A target effective hole mass among crystals that contain silicon

The target is an effective hole mass of 0.646 mₑ, with a tolerance of 0.060 mₑ. There are 12 crystals that contain silicon to choose from. Each effective hole mass comes from a PBE calculation in VASP 6.6.1. Earlier calculations give the band gap for every candidate. They are listed here.

```
candidate,structure,band gap (eV)
TiSi2SnO8,Pmmn,1.763
TiSiPb2O6,P4/mmm,1.464
Si4SnC5,Imm2,0.931
Si3Sb4O12,I-43d,3.960
NaLiSi2Ge2N6,Cm,3.318
HfSiGePbO8,P-1,0.891
SiSnP2,P3m1,0.713
TiSi3O8,C2/m,1.728
Al4SiO8,C2/m,4.477
SiGe7Sn2C10,C2,1.422
Si4GeC5,Cm,1.421
ZrZn4SiGeSnN8,P1,1.644
```

Earlier results for crystals that contain silicon show a trend. Those with a larger band gap mostly have a larger effective hole mass. This trend guides the choice of candidates. The search starts with TiSi2SnO8. The result is 1.644 mₑ. This lies above the target. Next is SiSnP2, whose band gap is smaller, at 0.713 eV. Its result is 0.409 mₑ. A straight line through the last two results puts the target at a band gap of about 0.914 eV. Of the crystals left, Si4SnC5 comes nearest, with 0.931 eV. It gives 0.593 mₑ. The search is complete after three runs. This crystal meets the target.